Finding the biaxial strain in the (0001) plane that gives PdTe2 (CdI2 type) a target basal-plane product of resistivity and mean free path

The aim is to find the biaxial strain in the (0001) plane that brings the basal-plane product of resistivity and mean free path of PdTe2 (CdI2 type) to 12.84 ×10⁻¹⁶ Ω m², with a tolerance of 0.07 ×10⁻¹⁶ Ω m². Runs were done with PBEsol in GPAW 26.7.0. Only a fixed set of settings can be used for the runs, namely -1, 0, +1 and +2 %.

Starting at 0 %, the result is 12.02 ×10⁻¹⁶ Ω m².

The value is below the target. Since a single run does not show which way to go, a second one was made at +2 %, giving 11.47 ×10⁻¹⁶ Ω m².

The last step went the wrong way, so -1 %, on the other side, is tried next. It gives 12.81 ×10⁻¹⁶ Ω m².

That lies within the tolerance, and no further runs were needed.

All runs described above are listed below in the order in which they were carried out.

```
strain (%)  basal-plane product of resistivity and mean free path (×10⁻¹⁶ Ω m²)
0                                                                         12.02
2                                                                         11.47
-1                                                                        12.81
```